The shear strain between [001] and [010] that gives PdSe2O5 (C2/c) a chosen band gap

At what shear strain between [001] and [010] does the band gap of PdSe2O5 (C2/c) come to 0.835 eV, within a tolerance of 0.005 eV? Calculations with rev-vdW-DF2 in Quantum ESPRESSO are used to find out. For this question the available runs cover 0, +2.25, +4.5 and +6.75 % only.

Starting at 0 %, the calculation gives 0.863 eV.

Too high at the extreme setting, so the next run moves inward. At +2.25 % the result is 0.836 eV. This result lies within the tolerance, and the search ends.